This brief searches 9 crystals that contain bismuth for one whose volume per atom is 31.6 Å³, to within 1.0 Å³. Each candidate is calculated in turn with PET-OMat-S, using UPET 0.3.1. The table below lists the mean atomic mass of each candidate, which is already known.

```
candidate   structure  mean atomic mass (u)
La2ScBiO6      P4/mmm                    63
Al4W4BiSb3       Imm2                   118
Ba3SrBi2         Immm                   153
Sc2GaBi3        P-6m2                   131
AlIn3BiAs3        R3m                   101
RbBiTe2          R-3m                   137
Lu2BiSb          R-3m                   170
TiRu2BiO6          R3                    55
Ga5Bi2Sb3         R3m                   113
```

For crystals that contain bismuth, earlier results suggest that the mean atomic mass and the volume per atom tend to rise together. Candidates with a higher mean atomic mass are therefore expected to have a larger volume per atom. First in line is Ba3SrBi2, with a calculated value of 45.3 Å³. This is too high, so a crystal with a lower mean atomic mass is tried next: AlIn3BiAs3, whose mean atomic mass is 101 u. It gives 30.4 Å³. Next comes Ga5Bi2Sb3, whose mean atomic mass of 113 u is closest to the linear estimate of 105 u. Its result is 31.5 Å³. With this result, the search has found its crystal after three runs.